Finding the pressure at which the band gap of TiSiSn2O8 (P3m1) is 3.339 eV, within 0.020 eV, took several PBEsol calculations in VASP 6.6.1, which I describe below. I should add that I can only run the calculations at 0, 1, 2, 3 and 4 GPa and at nothing in between.

At 0 GPa, the first calculation came out at 3.022 eV. With the first run at the very end of the range and its value too low, there was just one direction left to go. 1 GPa came next and gave 3.110 eV. A straight line through the last two runs reaches the target at about 3.6 GPa, and the nearest setting available is 4 GPa, which gave 3.347 eV. Since this lies within the tolerance, the search was complete after three runs.